The question now is which of 12 crystals that contain copper has a transverse speed of sound of 2.248 km/s, to within 0.060 km/s. I calculate the transverse speed of sound with MACE-MPA-0 in MACE, one candidate at a time.

What I have to start with is the mean atomic mass of each candidate, listed below.

\begin{tabular}{lrr}
\hline
candidate & structure & mean atomic mass (u) \\
\hline
CuIr2 & I4/mcm & 149.33 \\
Cu2Pt3 & P-3m1 & 142.47 \\
Al2CuAg & Pmm2 & 56.34 \\
LiCuRu2O6 & R32 & 36.86 \\
Y2CuO4 & I4/mmm & 43.62 \\
ScIn3Cu4O8 & C2/m & 48.22 \\
MgCd3Cu8 & P-4m2 & 72.49 \\
CuAg6Pt7 & Amm2 & 148.31 \\
LiCuH2 & I-42d & 18.13 \\
Zn3Cu2O5 & R3m & 40.32 \\
Cu3Ag3Sn2 & Pmm2 & 93.96 \\
TaNb5Co4Cu2 & I4/mmm & 84.03 \\
\hline
\end{tabular}

For crystals that contain copper, I know from earlier results that the transverse speed of sound mostly falls as the mean atomic mass rises. Where I need a lower transverse speed of sound, I pick a candidate whose mean atomic mass is higher.

Starting with Cu3Ag3Sn2, I get 1.562 km/s. Too low, then. I move to Zn3Cu2O5, whose mean atomic mass is lower at 40.32 u, and get 2.156 km/s. A straight line through the last two results puts the target at a mean atomic mass of about 32.01 u. Of the crystals left, LiCuRu2O6 comes nearest, at 36.86 u, and it gives 3.021 km/s. I was aiming for 2.248 km/s. By the guiding rule and what I have computed, the mean atomic mass of the crystal I am after should lie between 36.86 u and 40.32 u. None of the remaining candidates sits in that interval, so I end the search. The closest was Zn3Cu2O5, at 2.156 km/s.